Screening crystals of space group Cm for a chosen minimum direct gap

Our task is to find, among 11 crystals of space group Cm, a crystal whose minimum direct gap equals 2.0 eV within 0.1 eV. Calculations with r2SCAN+D3(BJ) in the unnamed plane-wave code are carried out for one candidate at a time.

We have at our disposal the mean atomic mass of each candidate, listed in the table below.

<table>
<tr><th>candidate</th><th>mean atomic mass (u)</th></tr>
<tr><td>AlGaO3</td><td>28.9</td></tr>
<tr><td>Al2GaAs2P</td><td>50.8</td></tr>
<tr><td>AlGa2Tl3Se3S3</td><td>92.7</td></tr>
<tr><td>WMo3Se6S2</td><td>84.1</td></tr>
<tr><td>WMoO4</td><td>57.3</td></tr>
<tr><td>Ga4AsP3</td><td>55.8</td></tr>
<tr><td>Ga2SiGeO7</td><td>32.0</td></tr>
<tr><td>In4AsP3</td><td>78.4</td></tr>
<tr><td>In3TeSeS</td><td>97.2</td></tr>
<tr><td>WMo2S6</td><td>63.1</td></tr>
<tr><td>Al4AsP3</td><td>34.5</td></tr>
</table>

The choice is guided by a tendency seen in earlier results for crystals of space group Cm: a higher mean atomic mass mostly goes with a smaller minimum direct gap.

Starting with In3TeSeS, we obtain 0.9 eV. As the result is too low, we proceed to In4AsP3, whose mean atomic mass of 78.4 u is lower. The calculation gives 0.8 eV. The result for In4AsP3 does not follow the expected tendency, moving away from the target. We conclude that the mean atomic mass is not all that counts and carry on. Since the value is too low, the next candidate should have a lower mean atomic mass. We choose Al2GaAs2P (50.8 u), which gives 1.9 eV. The result matches the target of 2.0 eV within the tolerance, so this is the crystal we were looking for.